## Matching a desired volume per atom within crystals that contain fluorine

From a pool of 15 crystals that contain fluorine, one candidate at a time is calculated with rev-vdW-DF2 in CP2K, with the goal of finding a volume per atom of 12.47 Å³ to within 0.60 Å³.

The table below lists the previously known mean atomic mass of each candidate.

```json
[
  {"candidate": "NaBiF6", "structure": "Fm-3m", "mean atomic mass (u)": 43.2},
  {"candidate": "BaIF", "structure": "P4/nmm", "mean atomic mass (u)": 94.4},
  {"candidate": "K2PdF4", "structure": "P4/mmm", "mean atomic mass (u)": 37.2},
  {"candidate": "BaF2", "structure": "fluorite", "mean atomic mass (u)": 58.4},
  {"candidate": "CsF", "structure": "rock salt", "mean atomic mass (u)": 76.0},
  {"candidate": "Rb2PtF6", "structure": "P-3m1", "mean atomic mass (u)": 53.3},
  {"candidate": "SiSnS2F2", "structure": "Pmn2_1", "mean atomic mass (u)": 41.5},
  {"candidate": "ZrPtP2F2", "structure": "Pm", "mean atomic mass (u)": 64.4},
  {"candidate": "Cs3RbF4", "structure": "Im-3m", "mean atomic mass (u)": 70.0},
  {"candidate": "SrIF", "structure": "P4/nmm", "mean atomic mass (u)": 77.8},
  {"candidate": "CsRbNaScF6", "structure": "F-43m", "mean atomic mass (u)": 40.0},
  {"candidate": "LiInF4", "structure": "Cmmm", "mean atomic mass (u)": 33.0},
  {"candidate": "Na4HF3", "structure": "Pm-3m", "mean atomic mass (u)": 18.7},
  {"candidate": "ScZn2Se3F", "structure": "P-6m2", "mean atomic mass (u)": 61.7},
  {"candidate": "HfAg2MoF12", "structure": "Cmmm", "mean atomic mass (u)": 44.9}
]
```

Earlier results for crystals that contain fluorine indicate that those with a higher mean atomic mass mostly also have a larger volume per atom, and this trend guides the choice of candidates. The search starts with CsF, yielding 27.63 Å³. With the value too high, a lower mean atomic mass is sought, and Na4HF3 (18.7 u) is selected. It returns 12.65 Å³. This crystal thus satisfies the target, and the search ends after two runs in total.